The refractive index of 8 crystals of three elements is calculated one candidate after another with PBE in VASP 6.6.1, until one is within 0.05 of 2.77.

Values of the minimum direct gap from earlier calculations are available for the candidates and are summarised below.

| candidate | minimum direct gap (eV) |
|---|---|
| Ca4P2O (I4/mmm) | 1.5 |
| Mg2SnO4 (spinel) | 1.9 |
| BaHCl (P4/nmm) | 3.5 |
| K2SiF6 (Fm-3m) | 7.2 |
| AlGaF6 (R-3) | 5.8 |
| La2Se2S (P-6m2) | 1.6 |
| LuInO3 (P3m1) | 1.8 |
| ScBN2 (P3m1) | 2.1 |

Earlier results for crystals of three elements show that those with a larger minimum direct gap mostly have a lower refractive index. This was used to guide the choice.

1. The search begins with K2SiF6, which gives 1.36.
2. The value is under the target. Next is La2Se2S, whose minimum direct gap is smaller, at 1.6 eV. The result is 2.43.
3. Since the value is too low, the next candidate should have a smaller minimum direct gap. Ca4P2O (1.5 eV) is chosen and gives 2.74.

This is the crystal being searched for, and the search ends after three runs.